Which of 13 crystals that contain gallium has a c-axis phonon-limited hole mobility at 300 K of 717 cm²/(V s), within 10 cm²/(V s)? I worked through them one at a time with r2SCAN calculations in VASP. Mobilities combine HSE06 bands (VASP) with GGA electron–phonon couplings (Quantum ESPRESSO). From earlier calculations I already had the effective hole mass of each candidate:

```
candidate   structure  hole mass (mₑ)
AlGaInP3         P3m1           0.285
AlGaTlP3         P3m1           0.203
Al2GaSbAs2      I-4m2           0.196
AlGa2AsP2       I-4m2           0.249
AlGa2As3        I-4m2           0.169
GaAuS2           R-3m           0.551
Al2GaBiAs2      I-4m2           0.118
AlGa2P3          P3m1           0.283
AlGa2InAs4      P-4m2           0.136
GaInP2          P-4m2           0.198
Al2GaAsP2       I-4m2           0.283
AlGa2P3         I-4m2           0.272
Ga3AsP2         I-4m2           0.194
```

I chose the next candidate using a trend from earlier results: for crystals that contain gallium, a larger effective hole mass mostly means a lower c-axis phonon-limited hole mobility at 300 K.

The first run, on AlGa2AsP2, gives 238 cm²/(V s). That is too low. The next candidate has a smaller effective hole mass. It is Al2GaBiAs2, at 0.118 mₑ, and it gives 719 cm²/(V s). This is the one, and the search ends here.